We have 11 crystals of space group Cmmm. We want one with a density of 6.534 g/cm³, give or take 0.300 g/cm³. Each candidate is calculated in turn with r2SCAN in VASP 6.6.1.

Each candidate's mean atomic mass is known in advance, as follows:

```json
[
  {"candidate": "ZrNb3O8", "mean atomic mass (u)": 41.49},
  {"candidate": "TaVO4", "mean atomic mass (u)": 49.31},
  {"candidate": "CsSbI4", "mean atomic mass (u)": 127.05},
  {"candidate": "Al4NiCuPt2", "mean atomic mass (u)": 77.54},
  {"candidate": "YSc2In2N5", "mean atomic mass (u)": 47.85},
  {"candidate": "Ta3WO8", "mean atomic mass (u)": 71.22},
  {"candidate": "Mn2Ni9Pt", "mean atomic mass (u)": 69.43},
  {"candidate": "Ca2OF2", "mean atomic mass (u)": 26.83},
  {"candidate": "Sc4TeSeO4", "mean atomic mass (u)": 45.04},
  {"candidate": "Ba2SrHf2TiO9", "mean atomic mass (u)": 60.74},
  {"candidate": "AuRh3", "mean atomic mass (u)": 126.43}
]
```

We know something from earlier results. In crystals of space group Cmmm, the density is mostly higher when the mean atomic mass is higher. The search uses this. The first candidate is Al4NiCuPt2. Its density comes out as 9.629 g/cm³. We are above the target. We pick a crystal with a lower mean atomic mass. That is YSc2In2N5, with 47.85 u, and it gives 6.272 g/cm³. That crystal meets the target of 6.534 g/cm³. The search ends after two runs.